## Locating the share of In replaced by B at which InP (zinc blende) attains a target entropy at 298 K

We determine the share of In replaced by B at which the entropy at 298 K of InP (zinc blende) reaches 9.56 J/(K·mol of atoms) within 1.00 J/(K·mol of atoms), using PBEsol calculations in VASP. Calculations are available only at the following settings: 0, 25, 50, 75 and 100 %.

At 25 %, the initial calculation yields 27.30 J/(K·mol of atoms). The value exceeds the target, and the direction of change is not yet known. A run at 75 % gives 16.55 J/(K·mol of atoms).

Since the previous step was too small, the next setting is 100 %, with 9.91 J/(K·mol of atoms). This meets the target of 9.56 J/(K·mol of atoms) within tolerance, and the search stops.